# Searching crystals that contain sodium for a given mean nearest-neighbour distance

One of 10 crystals that contain sodium is to be found whose mean nearest-neighbour distance is 3.27 Å, to within 0.03 Å. r2SCAN calculations in GPAW treat one candidate at a time. Already known for every candidate is its mean atomic mass:

| candidate | mean atomic mass (u) |
|---|---|
| NaTaO3 (cubic perovskite) | 50 |
| NaPb (CsCl type) | 115 |
| NaZn3 (Cu3Au type) | 55 |
| NaZnH3 (cubic perovskite) | 18 |
| Na2Se (Pn-3m) | 42 |
| Na3YF6 (Fm-3m) | 27 |
| Na3AsS4 (I-43m) | 34 |
| NaAlPt3 (P6/mmm) | 127 |
| NaTlSe2 (R-3m) | 96 |
| Cs2NaInCl6 (Fm-3m) | 62 |

Since earlier results for crystals that contain sodium mostly pair a higher mean atomic mass with a larger mean nearest-neighbour distance, the search is guided by the mean atomic mass. Starting with Na3AsS4, the calculation gives 2.45 Å. The result is below the target. A higher mean atomic mass is needed, so NaPb (115 u) comes next and gives 3.29 Å. This matches the target of 3.27 Å, so this crystal is the one sought. The search ends after two runs.